The aim was to find, among 11 indium-doped crystals, one whose change in volume per atom is -4.6 % to within 0.1 %, calculating candidates one after another with PBEsol in VASP 6.6.1. From earlier calculations, the candidates have the following values of distance to the site's neighbours.

| candidate | crystal structure | defect | mean distance to neighbours (Å) |
|---|---|---|---|
| MgZnSi2O6 | R3 | In-doped, cell of 40 atoms | 2.2462 |
| MgSe | zinc blende | In-doped, cell of 54 atoms | 2.7293 |
| TiMoN2 | P3m1 | In-doped, cell of 32 atoms | 2.3172 |
| TiO2 | Pnnm | In-doped, −1.2% biaxial strain in the (100) plane, cell of 24 atoms | 2.1095 |
| Hf2Ge | I4/mcm | In-doped, cell of 24 atoms | 2.8345 |
| YCo2Ge2 | I4/mmm | In-doped, cell of 25 atoms | 2.5024 |
| LiCdC12 | P6/mmm | In-doped, cell of 56 atoms | 3.5143 |
| Al3Ga3As4P2 | P3m1 | In-doped, cell of 36 atoms | 2.5661 |
| W2MoSi6 | Fmmm | In-doped, cell of 27 atoms | 2.6953 |
| CaAl2 | cubic Laves | In-doped, cell of 24 atoms | 2.8889 |
| Mg2Zn3HgS6 | P3m1 | In-doped, cell of 36 atoms | 2.5565 |

For indium-doped crystals, earlier results show a smaller change in volume per atom mostly where the distance to the site's neighbours is larger, so this trend guides the search.

1. Starting with In-doped Mg2Zn3HgS6, we obtain 2.5 %.
2. The value is above the target, and the next candidate therefore has a larger distance to the site's neighbours. For In-doped LiCdC12, with 3.5143 Å, the result is -4.5 %.

With this the target of -4.6 % is met within the tolerance, and this crystal is the answer.